Our search covers 11 crystals of two elements. The target is a bulk modulus of 267 GPa with a tolerance of 8 GPa. Each step is one calculation with RPBE in SIESTA.

Earlier calculations provide a useful starting point. The table lists the volume per atom of every candidate.

| candidate | volume per atom (Å³) |
|---|---|
| SiO2 (rutile) | 8.19 |
| AgAu (P4/mmm) | 18.87 |
| CoAu (P4/mmm) | 15.23 |
| SnC (zinc blende) | 17.12 |
| SiO2 (P3_221) | 13.12 |
| Hf2Co (antifluorite) | 20.09 |
| WC (zinc blende) | 13.16 |
| HfN (WC type) | 12.34 |
| HfN (zinc blende) | 15.08 |
| ZrO2 (I4_1/amd) | 14.90 |
| SiGe (zinc blende) | 22.85 |

In earlier results for crystals of two elements, crystals with a larger volume per atom mostly show a lower bulk modulus. The choice of candidate follows this trend. The first candidate is Hf2Co, which gives 128 GPa. The result falls short of the target. So we look for a smaller volume per atom and take HfN (WC type), with 12.34 Å³. Its result is 229 GPa. A linear estimate from the last two results points to a volume per atom of about 9.42 Å³. Among the remaining crystals, SiO2 (rutile) is closest at 8.19 Å³, and it yields 260 GPa. This is within the tolerance of the target, so this crystal is the one we were looking for.